The task is to find, among 11 crystals that contain carbon, a crystal with an elastic constant C11 of 503.2 GPa, give or take 10.0 GPa. We compute the candidates one by one with PET-OMat-S in UPET 0.3.1. Earlier calculations give the formation energy of each candidate. They are listed below.

| candidate | structure | formation energy (eV/atom) |
|---|---|---|
| ZrSi5SnC5 | P3 | 0.309 |
| Sc2Cu3Ru3C2 | P-4m2 | -0.087 |
| TaSiC2 | P-6m2 | 0.289 |
| Ta2Nb3MoC6 | P3m1 | -0.456 |
| NbMo2CN2 | P-6m2 | -0.637 |
| VAlC2 | R3m | 0.143 |
| VMoSi2C4 | P3m1 | 0.071 |
| Ta3NbC4 | Pm-3m | -0.611 |
| TaCr2CN2 | P3m1 | -0.496 |
| VMoC2 | R-3m | -0.198 |
| ScWC2 | P6_3/mmc | -0.468 |

Earlier results show a trend for crystals that contain carbon. A higher formation energy usually comes with a lower elastic constant C11. We choose candidates with this in mind.

For ZrSi5SnC5, the first candidate, the elastic constant C11 is 217.2 GPa. That falls short. A lower formation energy should help, so we take Ta2Nb3MoC6 with -0.456 eV/atom. It yields 505.1 GPa. That is the crystal we were after. The search ends.